The goal here is to find, among 12 crystals of two elements, one with a density of 4.786 g/cm³, within 0.600 g/cm³. Candidates were calculated one after another with mBEEF in VASP.

Below are the candidates with their mean atomic mass, a property known in advance.

| candidate | structure | mean atomic mass (u) |
|---|---|---|
| YPb3 | Cu3Au type | 177.6 |
| KN3 | R-3m | 20.3 |
| VMo | CsCl type | 73.4 |
| GaAs | zinc blende | 72.3 |
| FeO | rock salt | 35.9 |
| SiGe | Pmma | 50.4 |
| Na5Li3 | Im-3m | 17.0 |
| TaPt | P4/nmm | 188.0 |
| Al5Ru | Pmmm | 39.3 |
| Al3Pd2 | P-3m1 | 58.8 |
| Nb3B2 | P4/mbm | 60.1 |
| AgPt | CsCl type | 151.5 |

Among crystals of two elements, a higher mean atomic mass has mostly gone with a higher density in earlier results, and the search uses this. A first calculation for AgPt yields a density of 15.852 g/cm³. The result lies above the target. We therefore moved to a lower mean atomic mass and tried Al5Ru (39.3 u), which gives 4.424 g/cm³. This crystal is the one we were looking for, so the search stops here.